Using PBE+U in VASP, we calculated the net spin moment per atom of one candidate at a time, looking among 11 crystals of space group Pnnm for a value of 0.52 μB within 0.04 μB.

Earlier calculations had given the volume per atom for every candidate. These values are collected in the following table.

```
candidate    volume per atom (Å³)
Na2LiVO3                     13.5
MnCr2Ge2O6                   12.8
Rb2Co6O7                     13.9
MgNi2B2O6                     9.4
Fe2Co3O6                     11.8
GdMn4Si2                     14.0
GdFe2Ru2Ge2                  15.6
Mn2CoB2O6                    10.5
Sr2GdAu8Sn3                  23.6
GdFe4Ge2                     15.1
Gd3Pt8Sn3                    20.2
```

Earlier data on crystals of space group Pnnm showed a larger volume per atom mostly paired with a larger net spin moment per atom. The next candidate was chosen with this in mind.

1. Starting with Rb2Co6O7, we found a net spin moment per atom of 0.00 μB.
2. The value lay below the target, so the search moved to a larger volume per atom. For Gd3Pt8Sn3, with 20.2 Å³, the calculation gave 1.54 μB.
3. According to a straight line through the two latest points, the target corresponded to a volume per atom near 16.0 Å³. We chose GdFe2Ru2Ge2, whose volume per atom of 15.6 Å³ came closest, and obtained 0.53 μB.

This crystal met the target within the tolerance, and the search ended after three runs.